At which share of As replaced by Sb does the lattice parameter b of As2O3 (P2_1/c) come to 13.436 Å, within 0.080 Å? Calculations with PBE+D3(BJ) in Quantum ESPRESSO answer this. The accessible settings are limited to 0, 37.5, 75 and 100 %.

The search starts at 37.5 %, which gives 13.193 Å. With the value too low and no direction yet known, the next setting is 100 %. Result: 14.403 Å. The target lies between the results at 37.5 % and 100 %, so the next run is at 75 %, between the two. It gives 13.483 Å. This is within tolerance of the target, and the search ends. Interpolated between runs, the value would be exactly 13.436 Å at roughly 68.9 %.